# Finding the pressure that gives CdSnO2 (P2_1/m) a chosen volume per atom

Our task is to find the pressure at which CdSnO2 (P2_1/m) has a volume per atom of 16.60 Å³, within 0.09 Å³. Calculations with r2SCAN, run in VASP 6.6.1, will answer it. Only the settings 0, 2, 4 and 8 GPa are open to calculation, and no values in between can be tried.

We begin at 0 GPa and obtain 17.17 Å³. So far the value is too high. Physics gives a clear hint here: pressure lowers the volume per atom. Following that hint, we move to 2 GPa and obtain 16.61 Å³. This result lies within the tolerance, which completes the search.